Target: an effective hole mass of 0.120 mₑ, within 0.008 mₑ. The candidates are 8 crystals that contain sulfur. Their effective hole mass is calculated one by one with LDA in CP2K 2026.2. The crystal structures were relaxed beforehand with PBE.

The table below shows the minimum direct gap for each candidate. These values come from earlier calculations.

<table>
<tr><th>candidate</th><th>minimum direct gap (eV)</th></tr>
<tr><td>Mg8TeSe3S4 (P3m1)</td><td>0.9</td></tr>
<tr><td>ZnS (P6_3mc)</td><td>1.7</td></tr>
<tr><td>In2SeS (Pmn2_1)</td><td>1.3</td></tr>
<tr><td>Ge2Sn2Te3S (Cm)</td><td>0.5</td></tr>
<tr><td>Zn4TeSeS2 (Cm)</td><td>0.7</td></tr>
<tr><td>Ge5Te4S (Cm)</td><td>0.7</td></tr>
<tr><td>CdS (P6_3mc)</td><td>0.7</td></tr>
<tr><td>ZnS (R3m)</td><td>1.8</td></tr>
</table>

The candidates are crystals that contain sulfur. For such crystals that contain sulfur, earlier results link a larger minimum direct gap with a larger effective hole mass in most cases. The choice relies on this link.

1. The search starts with ZnS (R3m). The result is 0.350 mₑ.
2. Too high. The next pick is Zn4TeSeS2, whose minimum direct gap is smaller, at 0.7 eV. The result is 0.232 mₑ.
3. This lies above the target. The search moves to a smaller minimum direct gap. The candidate is Ge2Sn2Te3S (0.5 eV), and it gives 0.124 mₑ.

That is the crystal looked for. No further candidates are needed.